Which of 9 crystals that contain titanium has a mean nearest-neighbour distance of 1.9105 Å, within 0.0200 Å, is examined here with vdW-DF-cx in SIESTA, the mean nearest-neighbour distance being calculated for one candidate at a time.

For all candidates the mean atomic mass is available beforehand, as given below.

| candidate | structure | mean atomic mass (u) |
|---|---|---|
| ZrHfTiSiO8 | Pmm2 | 39 |
| HfTi3Si4 | Pm | 54 |
| Hf5TiN6 | P2/m | 85 |
| Ti2NbN3 | Cmcm | 38 |
| Ti3NbSi4 | Pm | 44 |
| MgTiO3 | R-3 | 24 |
| TiSn | P6_3/mmc | 83 |
| HfTi2CN2 | I4/mmm | 52 |
| TiO2 | P4_2/nmc | 27 |

Earlier results indicate that, within crystals that contain titanium, the mean nearest-neighbour distance mostly rises with the mean atomic mass: those with a higher mean atomic mass have a larger mean nearest-neighbour distance. The search was directed on this basis.

For HfTi3Si4, the first crystal calculated, the mean nearest-neighbour distance comes out as 2.5083 Å. The value is too high, and MgTiO3, having a lower mean atomic mass of 24 u, is therefore examined. It gives 1.9094 Å. This crystal is therefore the one that was sought, and the search was concluded after two runs.